## Finding the biaxial strain in the (001) plane that gives Nb (bcc) a target volume per atom

At which biaxial strain in the (001) plane does the volume per atom of Nb (bcc) come to 17.33 Å³, within 0.02 Å³? To answer this, PET-OMAD-S calculations are run in UPET 0.3.1 at several settings. The set of settings for which runs can be carried out is fixed to -1.5, -0.75, 0, +0.75 and +1.5 %.

Starting at 0 %, the calculation returns 17.54 Å³.

So far the value is too high. It is known that stretching a crystal usually gives it more volume, and this points to −0.75 % as the next setting. The run there returns 17.44 Å³.

A straight line through the last two runs reaches the target at about −1.58 %. The nearest available setting is −1.5 %, which gives 17.34 Å³.

This result is within the tolerance, so the search ends here.

Here is the complete set of runs from this workflow, arranged by the order of execution.

| strain (%) | volume per atom (Å³) |
|---|---|
| 0 | 17.54 |
| −0.75 | 17.44 |
| −1.5 | 17.34 |